This entry searches 8 crystals of space group P4/mmm that contain hydrogen for a mean nearest-neighbour distance of 2.41 Å within 0.03 Å, calculating one candidate at a time by PET-OMat-S+D3(BJ) in UPET. Known beforehand is the mean atomic mass of each candidate. It is listed here.

| candidate | mean atomic mass (u) |
|---|---|
| SrCaH4 | 21.96 |
| Cs3HI2 | 108.92 |
| Rb3HI2 | 85.20 |
| Na3HI2 | 53.96 |
| K5PH2 | 28.56 |
| Na5PH2 | 18.49 |
| K2SrH2Br2 | 46.81 |
| K3HI2 | 62.02 |

Among crystals of space group P4/mmm that contain hydrogen, a higher mean atomic mass has mostly gone with a larger mean nearest-neighbour distance in earlier results. I let this guide which candidate to try. A first calculation, for Na3HI2, gives a mean nearest-neighbour distance of 2.63 Å. Too high. I therefore pick K5PH2, whose mean atomic mass is lower at 28.56 u, and obtain 2.76 Å. The result for K5PH2 moved away from the target, against the rule of thumb, so mean atomic mass is not all that counts. I continue the search. Since the result lies above the target, I choose a candidate with a lower mean atomic mass. It is Na5PH2 (18.49 u), and the result is 2.41 Å. So this is the crystal the search was meant to find.